### A screen of crystals of space group Pmm2 by minimum optical phonon frequency

Which of 8 crystals of space group Pmm2 has a minimum optical phonon frequency of 68.39 cm⁻¹, within 2.00 cm⁻¹? The minimum optical phonon frequency is calculated with PET-OMat-S in UPET, one candidate at a time. The following table collects the bulk modulus of the candidates from earlier calculations.

```
candidate   bulk modulus (GPa)
NiCu2Ag                    136
HfTiCuP3                   120
Zr2HfTiN4                  231
TiTaW2Si4                  179
Ga2InBSb4                   50
MgCdPCl                     29
La2Al3In                    53
ZrTaAl4Co6                 162
```

Within crystals of space group Pmm2, the minimum optical phonon frequency has mostly been higher where the bulk modulus is higher, according to earlier results. This rule, limited to crystals of space group Pmm2, steers the choice of candidates.

First calculated is Zr2HfTiN4, and the result is 146.02 cm⁻¹. Because this is too high, we try La2Al3In, which has a lower bulk modulus (53 GPa), and obtain 69.30 cm⁻¹. With this result the search is complete, and this is the crystal that was looked for.